Which of 11 crystals that contain gold has a density of 6.708 g/cm³, within 0.400 g/cm³? We calculate the density for one candidate at a time, with AM05 in SIESTA.

The known values of the mean atomic mass are these:

```
candidate	structure	mean atomic mass (u)
Sc4Cu3Au	Im-3m	70.93
TiAu4	I4/m	167.15
Au5Sn	R32	183.93
Li2AuGe	F-43m	70.87
LuAu	CsCl type	185.97
Cu3Au	Cu3Au type	96.90
CdAu	Pmma	154.69
Li2AuBi	F-43m	104.96
Al5AuS8	F-43m	42.03
ScAu2BiO4	P-3m1	88.98
RbAu3PI	P3m1	139.04
```

Earlier results hold a useful hint for crystals that contain gold. Those with a higher mean atomic mass tend to have a higher density. So the mean atomic mass guides the search. Our first choice is Li2AuBi. The calculated density is 9.108 g/cm³. Too high. We need a lower mean atomic mass, so we take Sc4Cu3Au (70.93 u). It gives 6.902 g/cm³. So this is the crystal we were looking for.